For Al2GaInN4 (P-42m), we are looking for the pressure that gives a band gap of 2.796 eV within 0.020 eV. Each run is a G0W0@PBEsol calculation in VASP 6.6.1. Before these calculations, we relaxed all structures with PBE. Only 0, 2.5, 5 and 7.5 GPa are open to us as settings for the runs.

At 0 GPa, the starting point, the result is 2.685 eV.

A value that is too low from the very end of the range narrows things down to one side. Our next run therefore used 5 GPa, and it returned 2.914 eV.

A linear estimate from the last two runs points to about 2.4 GPa. The nearest available setting is 2.5 GPa, and it gives 2.804 eV.

This is close enough to the target of 2.796 eV, and we stop after three runs.

Here are all the runs so far, in the order they were made.

```
pressure (GPa),band gap (eV)
0,2.685
5,2.914
2.5,2.804
```